### The minimum optical phonon frequency we want: a search through crystals of space group Cm

The question is which of 10 crystals of space group Cm has a minimum optical phonon frequency of 18.42 cm⁻¹, within 2.00 cm⁻¹. I calculate the minimum optical phonon frequency with PBE in CP2K, one candidate at a time. We already have the mean nearest-neighbour distance for every candidate from earlier calculations. They are:

\begin{tabular}{lr}
\hline
candidate & mean nearest-neighbour distance (Å) \\
\hline
Ga3In2As2P3 & 2.449 \\
CuAgGeTe3 & 2.647 \\
Cs2Sn4Br5Cl5 & 2.867 \\
Ge3TeSeS & 2.624 \\
AlIn5P2N4 & 2.179 \\
SiSnC & 2.061 \\
CuAgGeS3 & 2.315 \\
Ge5Pb3 & 2.612 \\
Ta2As3P & 2.596 \\
Al3AgSn & 2.838 \\
\hline
\end{tabular}

The choice follows a trend from earlier results for crystals of space group Cm: a larger mean nearest-neighbour distance mostly comes with a lower minimum optical phonon frequency.

AlIn5P2N4 goes first, at 50.92 cm⁻¹.

Since the result lies above the target, I pick Ga3In2As2P3, whose mean nearest-neighbour distance is larger at 2.449 Å. It gives 50.73 cm⁻¹.

The value is too high. Next is CuAgGeTe3, with a larger mean nearest-neighbour distance of 2.647 Å, and it gives 32.69 cm⁻¹.

The linear estimate from the last two results points to a mean nearest-neighbour distance of about 2.804 Å. Al3AgSn is nearest among those left, with 2.838 Å, and comes out at 17.29 cm⁻¹.

It falls within the tolerance, so this crystal is the one, found after four runs.